At which pressure does the density of RuMo (WC type) reach 11.71 g/cm³, within 0.01 g/cm³? Calculations with PBEsol in the unnamed plane-wave code are used to answer this question. Calculations are available only at the following settings: 0, 2.5, 5 and 7.5 GPa.

An initial run is made at 0 GPa, and it gives 11.44 g/cm³. It is well established that pressure raises the density. As the current result was too low, the setting 2.5 GPa was the sensible next choice, and it returned 11.53 g/cm³. The two latest results, joined by a straight line, suggest about 7.5 GPa. At 7.5 GPa, the closest available value, the calculation gives 11.71 g/cm³. This meets the target within the tolerance, and three runs were needed in all.